We have been determining, by calculation with PET-OMat-S in UPET 0.3.1, which strain along [100] under uniaxial stress gives HfVSe4 (Cmmm) a volume per atom of 24.02 Å³ to within 0.02 Å³. Our runs are restricted to 0, +1, +2 and +3 %, which means any answer must come from among these points.

The search opened with a run at 0 %, which gave 23.82 Å³. Since stretching a crystal usually gives it more volume, and the value found so far was too low, the search shifted to +2 %, where the result was 24.03 Å³.

The result matches the target of 24.02 Å³ within the tolerance, and with two runs made the search was finished. Exactly 24.02 Å³ would, on interpolating between the runs, be reached at about +1.90 %.